### A target formation energy among crystals of space group P2

Among 11 crystals of space group P2, we look for one with a formation energy of -3.061 eV/atom, to within 0.100 eV/atom. Calculations use r2SCAN in VASP 6.6.1, one candidate per run.

From earlier calculations, the mean nearest-neighbour distance of each candidate is already known:

| candidate | mean nearest-neighbour distance (Å) |
|---|---|
| ZrTiVSi6 | 2.54 |
| ZrHfSn2O8 | 2.03 |
| In7Cu2Ag2Au | 2.80 |
| LaLuTaNbO8 | 1.98 |
| TiSiO4 | 1.68 |
| HfSi2GeO8 | 1.81 |
| ZrTiSi2Ge2 | 2.61 |
| GeSn3Pb4 | 2.81 |
| ZrTiV4Si12 | 2.49 |
| LaYTaNbO8 | 1.99 |
| NbSiO4 | 1.69 |

We choose candidates with one rule in mind: in earlier results for crystals of space group P2, those with a larger mean nearest-neighbour distance mostly had a higher formation energy. First up is NbSiO4, which gives -2.677 eV/atom. The value is above the target. A smaller mean nearest-neighbour distance is therefore sought, and TiSiO4 (1.68 Å) is calculated next, giving -3.104 eV/atom. The result is close enough to -3.061 eV/atom, so we have found the crystal we were after.